The task is to find which of 14 crystals of space group Fm-3m has a volume per atom of 11.911 Å³, to within 0.500 Å³. The volume per atom is calculated for one candidate at a time with MACE-MPA-0 in MACE 0.3.16.

For guidance, the mean atomic mass of each candidate, already known, is tabulated below.

```
candidate  mean atomic mass (u)
HgPb2TeO6                  83.9
K3MoI6                     97.5
NaCa2OsO6                  38.9
TaCo6W                     89.8
Sr2FeBiO6                  53.6
Sr2CrReO6                  50.9
Sr2ZrNbO6                  45.5
NaLaTi2O6                  35.4
BaCaTa2O6                  63.5
Sr2TiTaO6                  50.0
KW3                       147.7
Ti3Mo                      59.9
CaLaTa2O6                  63.7
PrCd3                     119.5
```

The selection draws on earlier results for crystals of space group Fm-3m, in which a higher mean atomic mass has mostly been accompanied by a larger volume per atom. Starting with Sr2ZrNbO6, the volume per atom comes out at 14.149 Å³. The value exceeds the target. We therefore moved to NaCa2OsO6, whose mean atomic mass is lower at 38.9 u, and obtained 13.043 Å³. Being too high, this points towards a lower mean atomic mass. The candidate NaLaTi2O6, with a mean atomic mass of 35.4 u, gives 11.899 Å³. This crystal meets the requirement, and no further candidates need checking.